For TiO2 (anatase), the shortest interatomic distance is to be brought to 1.934 Å, within 0.002 Å, by choice of pressure. Each run is a calculation with PBE in the unnamed plane-wave code. Admissible settings: -1, 0, 1.8, 4.2, 9 and 18 GPa. No intermediate values can be computed.

The first run, at 18 GPa, gives 1.903 Å. The current result is too low. It is known that pressure usually brings the atoms closer together. The search therefore moves to 4.2 GPa, which yields 1.934 Å. This meets the target 1.934 Å within the tolerance. The search ends, having taken two runs.